Screening of crystals that contain sulfur for a target volume per atom

The task was to find which of 12 crystals that contain sulfur has a volume per atom of 16.8 Å³, within 0.4 Å³. The volume per atom was calculated for one candidate at a time with PBE in ABINIT. The mean atomic mass was known for each candidate in advance:

| candidate | structure | mean atomic mass (u) |
|---|---|---|
| Al2S3 | P6_1 | 30 |
| Mg2C2S3O3 | C2 | 22 |
| CdS | zinc blende | 72 |
| NaNbS2 | P6_3/mmc | 45 |
| Ag4TeS | R-3m | 99 |
| HgS | zinc blende | 116 |
| Li8Ge2SO7 | Pm | 19 |
| TaSnS2 | P6_3/mmc | 91 |
| Li4GeS3O | Cmc2_1 | 24 |
| Zr2HfTiS8 | I-42m | 55 |
| LiTaS2 | P6_3/mmc | 63 |
| GaCuS2 | R3m | 49 |

The candidates were ordered using a trend found in earlier results for crystals that contain sulfur: those with a higher mean atomic mass mostly had a larger volume per atom.

A first calculation for Al2S3 returned 21.9 Å³.

Too high. The next candidate, Li8Ge2SO7, had a lower mean atomic mass (19 u) and gave 10.9 Å³.

By linear estimate, the target corresponded to a mean atomic mass of about 25 u. Li4GeS3O was the closest remaining match at 24 u and gave 16.6 Å³.

This crystal matched the requirement, and the search ended after three runs.